Searching single layers for a wanted ionisation energy

The question is which of 13 single layers has an ionisation energy of 6.116 eV, within 0.100 eV. The ionisation energy is calculated with HSE06@PBE in GPAW 26.7.0, one candidate at a time. These values rest on structures relaxed with PBEsol.

The band gap for each candidate, from earlier calculations:

| candidate | band gap (eV) |
|---|---|
| PbPS3 | 2.865 |
| Al2PBr | 1.018 |
| BiPS3 | 1.448 |
| Bi4Sb2S9 | 1.251 |
| GaIn2Te3 | 2.249 |
| ZnTeO4 | 3.794 |
| SiP | 2.585 |
| Na2SnH6S6 | 3.830 |
| ZnSnBr6 | 3.217 |
| SrBiO2F | 2.122 |
| ZnSnI4Br2 | 2.031 |
| PbPSe3 | 2.148 |
| PbPTe3 | 1.460 |

For single layers, earlier results show a higher ionisation energy mostly in those with a larger band gap. The search follows this.

For PbPS3, the first candidate, the result is 6.458 eV. The value is too high, so a smaller band gap is needed. SiP, at 2.585 eV, gives 6.152 eV. This crystal is the one being sought, so the search ends after two runs.